# Finding the strain along [1-100] under uniaxial stress that gives MoS2 (P6_3/mmc) a chosen transverse strain

Our aim is a transverse strain of −0.51 % for MoS2 (P6_3/mmc), within 0.06 %, by choosing the strain along [1-100] under uniaxial stress. We find the right setting through SevenNet-0+D3(BJ) calculations done with SevenNet 0.13.0. Only the following settings can be computed: -2, -1, +1 and +2 %.

The first run, at −1 %, gives 0.32 %.

We know that a crystal that is stretched in one direction usually shrinks across it. With the current value too high, this points to +2 % as the next setting, and the run there gives −0.55 %.

This is within the tolerance, so the search ends here.

If we interpolate between the runs, the value −0.51 % itself lies at about +1.86 %.